The task was to find, among 15 crystals of three elements, one whose Debye temperature was 234.66 K within 20.00 K. Candidates were calculated one at a time with PET-OMAD-S in UPET.

Below is the mean atomic mass of each candidate, which was known before the search.

```
candidate,mean atomic mass (u)
RbKBr2 (P4/mmm),71
Sc3Au2Pt (P-3m1),121
SiGe2Sn (P-4m2),73
Sc2Si2O7 (C2/m),23
NaLi3H4 (Pm-3m),6
Pb3TeSe2 (P-3m1),151
Cu2Au3Sn (P1),139
CdBi2S4 (I-42d),94
CuAu5Sn6 (R-3),147
Sc2GaAg (P4/mmm),67
In6As5P (P3m1),91
TaNb3N4 (C2),64
Cd3SnTe4 (Imma),121
Cu2IBr (P-4m2),83
YZrB4 (Pmmm),37
```

In earlier results for crystals of three elements, the Debye temperature was mostly lower when the mean atomic mass was higher. The candidates were chosen with this in mind.

The first candidate was CuAu5Sn6, with a Debye temperature of 179.84 K.

To bring the value up, we picked Cu2Au3Sn, with a lower mean atomic mass of 139 u, and obtained 150.85 K.

The step to Cu2Au3Sn led away from the target, against expectation, so the mean atomic mass did not tell the whole story. The search continued. To bring the value up, we picked Sc3Au2Pt, with a lower mean atomic mass of 121 u, and obtained 249.36 K.

It met the target of 234.66 K, so no further crystals were examined.